The elastic constant C12 of 9 crystals that contain scandium is not yet known. One with 69 GPa, within 2 GPa, is wanted. They are calculated one at a time with revPBE in SIESTA. For each candidate, the volume per atom is already known from earlier calculations. The values follow.

```
candidate                  volume per atom (Å³)
LaScO3 (cubic perovskite)                 13.77
ScInN2 (P-4m2)                            15.74
ScGaO3 (R32)                              11.30
ScInN2 (P4/mmm)                           12.64
ScInN2 (R-3m)                             12.56
ScInO3 (cubic perovskite)                 13.66
ScAlAg2O4 (P-3m1)                         13.10
YSc2N3 (P-3m1)                            12.79
ScGaO3 (cubic perovskite)                 13.78
```

The candidates are crystals that contain scandium. In earlier results for such crystals, a larger volume per atom mostly went with a lower elastic constant C12. This rule guides the search. The first calculation, for ScGaO3 (R32), gives 137 GPa. The value is too high. So the next pick is ScGaO3 (cubic perovskite), whose volume per atom is larger, at 13.78 Å³. It gives 55 GPa. Joining the last two results with a straight line gives a target volume per atom of about 13.36 Å³. Next is ScAlAg2O4, the closest left at 13.10 Å³. It gives 69 GPa. This is the crystal that was sought. The search ends.